Using BLYP in the unnamed plane-wave code, we searched for the volume per atom at which the pressure of Ag (Pm-3m) came to -3.4 GPa, within 0.4 GPa. For this question, the available settings were 19.755, 20.652, 21.55, 22.449, 22.45, 23.347, 24.245 and 25.143 Å³, and each run used one of these values.

The first run, at 20.652 Å³, gave 5.4 GPa. At this point the value was too high. From physics, a smaller volume means a higher pressure. Following this, 23.347 Å³ was run next and gave -1.9 GPa. A linear estimate from the last two runs put the target at about 23.901 Å³. The closest setting available was 24.245 Å³, and the run there gave -3.2 GPa. Since this lay within the tolerance, no further runs were needed, and three runs had been made in total.

The runs were recorded in the table below in the same order as they were made.

\begin{tabular}{lr}
\hline
volume per atom (Å³) & pressure (GPa) \\
\hline
20.652 & 5.4 \\
23.347 & -1.9 \\
24.245 & -3.2 \\
\hline
\end{tabular}